Exercise: a search through point defects in crystals that contain tin for a chosen change in volume per atom

In this exercise, we search 10 point defects in crystals that contain tin for one with a change in volume per atom of −3.68 %, to within 0.20 %. Each candidate is calculated separately with PBE+D3(BJ) in GPAW. We start from the distance to the site's neighbours of each candidate, which earlier calculations provide. The values are collected below.

| candidate | crystal structure | defect | mean distance to neighbours (Å) |
|---|---|---|---|
| TaSnSe2S2 | P3m1 | 25% Cl | 2.6183 |
| SnSeS | P3m1 | Sb-doped, cell of 24 atoms | 2.6625 |
| TiNbSn2S8 | P3m1 | Bi-doped, cell of 36 atoms | 2.6768 |
| GeSn4Se5S5 | P3m1 | 20% Cl | 2.8327 |
| Sn2SeS3 | P3m1 | As-doped, cell of 24 atoms | 2.6921 |
| TiSn2S6 | C2/m | Al-doped, cell of 27 atoms | 2.4385 |
| Sn2TeSeS2 | P3m1 | 12.5% Bi, −0.75% biaxial strain in the (0001) plane | 2.9370 |
| GeSn3Se8 | P-3m1 | Ga-doped, cell of 36 atoms | 2.6177 |
| Zr2Sn2SeS7 | P3m1 | In-doped, cell of 36 atoms | 2.6194 |
| SnSe2 | CdI2 type | S-doped, cell of 27 atoms | 2.6137 |

To choose the next candidate, we use a trend seen in earlier results for point defects in crystals that contain tin: those with a larger distance to the site's neighbours mostly have a larger change in volume per atom.

For As-doped Sn2SeS3, our first candidate, the calculation gives −1.98 %.

Since we are above the target, we move to a smaller distance to the site's neighbours and try S-doped SnSe2, with a distance to the site's neighbours of 2.6137 Å. This gives −0.62 %.

Unexpectedly, S-doped SnSe2 lands further from the target than before. The distance to the site's neighbours alone does not decide the result. We keep searching. We need a lower result, which points to a smaller distance to the site's neighbours. Al-doped TiSn2S6, with 2.4385 Å, gives −3.70 %.

We are within the tolerance now, so the search stops here with this crystal after three runs.